Question: at which share of Ga replaced by Au does the density of BaGa5 (P6/mmm) reach 13.2 g/cm³, within 0.4 g/cm³? We answer this with r2SCAN calculations in GPAW. Only the settings 0, 40, 60, 80 and 100 % are available for runs.

The first run, at 40 %, gives 9.1 g/cm³. This is too low. One run does not show which way to go, so we try 60 % next. It gives 10.6 g/cm³. From a linear estimate, the target lies at about 95 %. We pick 100 %, the nearest available setting, and get 13.2 g/cm³. The result falls within the tolerance. The search is done, with three runs in total.